For TiNb4C2N3 (R-3m) we seek the pressure that brings its density to 7.739 g/cm³, allowing a tolerance of 0.009 g/cm³. The calculations are run with PBEsol in SIESTA. The calculations can be carried out only at the following settings: 0, 2.5, 5 and 7.5 GPa.

At 0 GPa the calculation gives 7.620 g/cm³. Our value is too low at this stage. Since pressure raises the density, the next setting to try is 2.5 GPa, and it gives 7.679 g/cm³. A linear estimate from the last two runs puts the target at roughly 5.0 GPa. The nearest setting we can use is 5 GPa, and there the result is 7.738 g/cm³. That result is close enough to the target of 7.739 g/cm³, and the search ends after three runs.